We look for the pressure at which Y3TaO7 (Cmcm) has a band gap of 5.36 eV (to within 0.01 eV), using HSE06@PBE in GPAW 26.7.0. Structural relaxation was done separately, with PBEsol. Runs can be performed at 0, 4, 8 and 16 GPa, but not at any intermediate setting.

Starting at 0 GPa, we obtain 5.45 eV. The first run used an end setting of the range and gave a value that is too high, so only settings on one side remain. We therefore continue with 8 GPa, which gives 5.41 eV. A linear estimate from the last two results points to about 18.0 GPa, so we run at 16 GPa and obtain 5.36 eV. The run at 16 GPa gives 5.36 eV and meets the target, so the search ends after three runs.